I searched 16 crystals of space group P3m1 that contain arsenic for a minimum direct gap of 0.360 eV, allowing 0.070 eV. The calculations were made with r2SCAN in the unnamed code, one candidate after another. The table below lists the volume per atom of each candidate, as known from earlier calculations.

| candidate | volume per atom (Å³) |
|---|---|
| Al2GaAs2P | 22.03 |
| AlGa2As3 | 22.80 |
| Al3As2P | 22.08 |
| AlGa2In3As6 | 25.61 |
| Ga3InAs2P2 | 22.82 |
| Al3Ga3AsP5 | 20.80 |
| Al2InAs3 | 24.65 |
| Ga5InAs6 | 23.68 |
| In3As2P | 27.56 |
| Ga6As5P | 22.31 |
| YInAsN | 22.78 |
| Ga3As2P | 21.89 |
| Al3Sb2As | 27.23 |
| ScAlAsN | 18.04 |
| Ga2BSbAs2 | 21.24 |
| Y4AlGaAs6 | 29.95 |

In earlier results for crystals of space group P3m1 that contain arsenic, the volumes per atom and minimum direct gaps mostly move in opposite directions, a larger volume per atom going with a smaller minimum direct gap. I used this when choosing among the candidates.

For AlGa2As3, the first candidate, the result was 1.249 eV. This value is too high. A larger volume per atom was called for, so I chose In3As2P, at 27.56 Å³, which gave 0.328 eV. This is the crystal I was looking for, so the search ends here.